## Locating a chosen density among crystals of space group P-43m

The task is to find, among 14 crystals of space group P-43m, one whose density is 5.701 g/cm³ within 0.200 g/cm³. Candidates are calculated one by one with MACE-MPA-0+D3(BJ), using MACE 0.3.16. Already available for all candidates is the mean atomic mass, listed in the following table.

```
candidate    mean atomic mass (u)
CaMg7Si4                    26.88
VCu3S4                      46.23
NaCaIn3P4                   59.05
Si3GeC4                     25.62
In4SbP3                     84.25
NbAu3Se4                   124.96
AlGa3P4                     45.01
AlGa3Sb4                    90.40
GaIn3As4                    89.23
Al3GaP4                     34.32
Al4Sb3As                    68.52
NbCu3S4                     51.47
Mg3CdO4                     31.17
La4Pt4BiSb3                159.19
```

Among crystals of space group P-43m, a higher mean atomic mass has mostly gone together with a higher density in earlier results, and the search makes use of this.

Calculated first, NbCu3S4 has a density of 4.289 g/cm³. With the last value too low, In4SbP3 is taken next, as its mean atomic mass (84.25 u) is higher. The calculation yields 5.003 g/cm³. Drawing a straight line through the last two points, one expects the target at a mean atomic mass of roughly 116.30 u. The nearest remaining crystal is NbAu3Se4, with 124.96 u, which yields 8.004 g/cm³. The linear estimate from the last two results is a mean atomic mass of about 93.72 u. Closest to this among those left is AlGa3Sb4 at 90.40 u, giving 5.221 g/cm³. In this case the search yields no crystal that meets the requirement. According to the calculations and the rule that directed the choice of candidates, the mean atomic mass sought lies between 90.40 u and 124.96 u. None of the untried crystals has a value there. The closest of the results, 5.221 g/cm³, was obtained for AlGa3Sb4 in the course of four runs.